The question here is at which biaxial strain in the (001) plane the density of BaHf2PbO6 (P4/mmm) reaches 9.44 g/cm³, within 0.03 g/cm³. Calculations with MACE-MPA-0 in MACE 0.3.16 are used to answer it. Within this work, runs are possible at -4.5, -3, -1.5 and 0 % and at no other settings.

The first run, at 0 %, gives 9.05 g/cm³. It is known that stretching a crystal usually lowers its density. With the present value too low, the next run therefore uses -3 %, which yields 9.43 g/cm³. The tolerance is satisfied at this point, which concludes the search.